**Matching a target lattice parameter c of AlBN2 (P3m1) through adjustment of the pressure**

For AlBN2 (P3m1), the pressure is to be found at which the lattice parameter c equals 13.8142 Å within 0.0090 Å. To this end, a series of calculations is performed in VASP with rev-vdW-DF2. Runs were possible at 0, 2, 4, 6 and 8 GPa only, and the discussion below is confined to these settings.

Beginning at 6 GPa, the first run returns 13.8577 Å. At 8 GPa, the calculation gives 13.8173 Å. This setting was selected because the preceding value was too high and because pressure usually shortens the lattice parameters. As this value is within the tolerance of the target, the search is concluded, having required two runs in total.